Search over biaxial strain in the (111) plane for a given volume per atom of InP (zinc blende)

The question addressed here is at which biaxial strain in the (111) plane the volume per atom of InP (zinc blende) comes to 24.9 Å³, allowing a deviation of 0.1 Å³. Calculations with PBEsol+D3(BJ), run in GPAW 26.7.0, are used to answer it. Runs can be carried out at -0.75, 0, +0.75 and +1.5 % and at no other settings.

The search begins at 0 %, where the result is 24.6 Å³.

The result up to here was too low. Given that stretching a crystal usually gives it more volume, the appropriate next setting was +1.5 %, and it gave 25.1 Å³.

From a straight line through the previous two points, the target should lie at about +0.90 %. The run at +0.75 %, the closest setting available, returns 24.9 Å³.

The result falls within the tolerance around the target 24.9 Å³, which ended the search after three runs.